The question is at which share of Al replaced by Ga the volume per atom of YSc2Al2InN6 (C2) reaches 11.415 Å³, within 0.020 Å³. It is answered by PBE calculations in VASP 6.6.1. No settings other than 0, 25, 50, 75 and 100 % are accessible for the runs.

A starting run at 100 % yields 11.846 Å³. Too high a value was returned by the first run, made at an extreme setting. This left settings on a single side, of which 75 % was taken next. It gave 11.783 Å³. The value moved toward the target without reaching it. Going further, to 50 %, gives 11.633 Å³.

The linear estimate from the last two runs is about 14 %. At 25 %, the closest setting available, 11.556 Å³ is obtained. The search is continued in the same direction, to 0 %. This gives 11.415 Å³. The result lies close enough to the target, and no further runs are needed. In total, five runs were made.